**Searching over the strain along [010] under uniaxial stress for a chosen volume per atom of CaSi (Cmcm)**

At what strain along [010] under uniaxial stress does CaSi (Cmcm) get a volume per atom of 23.39 Å³, within 0.02 Å³? Calculations with SevenNet-l3i5 in SevenNet 0.13.0 answer that. The available runs are at -3, -2, -1 and 0 %, and computing at any other setting was not possible.

A first run at -2 % yields 23.53 Å³. Here the physics helps: stretching a crystal usually gives it more volume. With the current value too high, the search moves to -3 %, giving 23.40 Å³. That is within tolerance of the target, so the search stops here.